We search 9 crystals of space group P-4m2 for one with a band gap of 1.553 eV, within 0.060 eV, and calculate each candidate in turn with rev-vdW-DF2 in CP2K 2026.2.

The table below lists the volume per atom of each candidate from earlier calculations.

```
candidate  volume per atom (Å³)
PbC3                       12.2
GeC3                        8.7
SiC3                        8.1
In2AsP                     27.9
SnC3                       10.5
Zn2TeS                     24.6
Pb2TeSe                    45.5
Ga2SbAs                    27.0
ZnCdTe2                    32.7
```

We choose candidates using a trend from earlier results for crystals of space group P-4m2: where the volume per atom is larger, the band gap is mostly smaller.

First comes SnC3, with a result of 0.422 eV. The value falls short, and SiC3 (volume per atom 8.1 Å³, which is smaller) comes next, giving 1.521 eV. This crystal matches the target of 1.553 eV, and the search ends.